**Finding the pressure at which WSi2 (I4/mmm) reaches a target shortest interatomic distance**

At which pressure does the shortest interatomic distance of WSi2 (I4/mmm) reach 2.396 Å, within 0.010 Å? This section answers the question with PBE calculations in the unnamed code. Calculations are available only at -2, -1, 0, 3, 7, 15, 30, 50, 75 and 100 GPa.

The first run, at 0 GPa, gives 2.603 Å.

So far the value is too high. It is known that pressure usually brings the atoms closer together. The next run accordingly used 15 GPa and obtained 2.573 Å.

A linear estimate from the last two runs places the target near 103.5 GPa. The closest setting that can be used is 100 GPa, and it yields 2.391 Å.

The value falls within the tolerance, which ends the search after three runs.